In this exercise we look among 9 crystals of space group P-6m2 that contain tin for one with a Drude plasma energy of 7.2 eV, within 0.1 eV. The Drude plasma energy is calculated for one candidate at a time with r2SCAN in the unnamed plane-wave code. Before starting, we gather the volume per atom of each candidate from earlier calculations in the following table.

| candidate | volume per atom (Å³) |
|---|---|
| Cu2AgSn | 17.741 |
| In2Ni3Sn | 17.003 |
| In2AuSn | 24.695 |
| AgAu2Sn | 21.714 |
| AuPd2Sn | 18.144 |
| InCuSn2 | 23.591 |
| Ag2AuSn | 19.494 |
| AgPd2Sn | 19.488 |
| Cu2SnSb | 18.992 |

Among crystals of space group P-6m2 that contain tin, earlier results show that the Drude plasma energy is mostly higher when the volume per atom is larger, which gives us a sensible order in which to test the candidates. The calculation for In2AuSn, our first candidate, yields 8.3 eV. Too high. A crystal with a smaller volume per atom should bring us closer, so we try InCuSn2 with 23.591 Å³, which gives 7.9 eV. A straight line through the last two results puts the target at a volume per atom of about 21.659 Å³. Nearest remaining: AgAu2Sn (21.714 Å³), which gives 7.2 eV. With this result the search is over, because this crystal is the one being sought.